Which uniaxial strain along z gives ZrSe2 (CdI2 type) a pressure of 0.6 GPa, within 0.1 GPa? To find out, we ran PBEsol calculations in the unnamed plane-wave code at several settings. Only the settings -3, -2.5, -2, -1.5, -1, -0.5, +0.5, +1, +1.5, +2, +2.5 and +3 % were available for the runs.

We begin at +2 %, which yields -0.6 GPa. Because stretching a crystal lowers the pressure in it, a result that is too low tells us which side of the range to try next. We therefore choose -1 % and obtain 0.4 GPa.

Based on a linear estimate through the last two runs, the target should lie at about -1.60 %. At -1.5 %, the nearest available setting, the result is 0.7 GPa. Since this matches the target of 0.6 GPa within the tolerance, no further runs are needed.